## Al4Cu (I4/mmm): distance to the site's neighbours as a function of share of Al replaced by Ge

The question is at which share of Al replaced by Ge the distance to the site's neighbours of Al4Cu (I4/mmm) reaches 2.810 Å, within 0.003 Å. Calculations with r2SCAN in VASP 6.6.1 answer it. Each run must use one of the settings 0, 5, 12.5 and 25 %.

The search starts at 0 %. The value there is 2.745 Å. The opening run used the extreme setting at one end. Its value lay below the target. The remaining candidates all lie on one side of it. Of these, 12.5 % comes next. It yields 2.781 Å.

Drawing a straight line through the last two results gives about 22.6 %. The closest setting available is 25 %. It yields 2.812 Å. The tolerance is met. The search is complete after three runs.